**Search over biaxial strain in the (10-10) plane for a chosen strain normal to the plane of NaFeN (P6_3mc)**

The strain normal to the plane of NaFeN (P6_3mc) depends on the biaxial strain in the (10-10) plane. The aim is a value of 0.36 %, within 0.06 %. The runs use PBEsol in SIESTA. Calculations are available only at -1, -0.5, +0.5 and +1 %.

Run 1 is at +1 % and gives -0.55 %. A result that is too low calls for a change of setting. The change is chosen because a crystal that is stretched in a plane usually gets thinner across it. +0.5 % is taken next. It yields -0.28 %. The last two runs define a straight line. It meets the target at about -0.69 %. The next run is at -0.5 %, the nearest available setting, and gives 0.32 %. The target of 0.36 % is reached within the tolerance. The search ends after three runs.

The runs described above are listed below in the order in which they were made.

| strain (%) | normal strain (%) |
|---|---|
| 1 | -0.55 |
| 0.5 | -0.28 |
| -0.5 | 0.32 |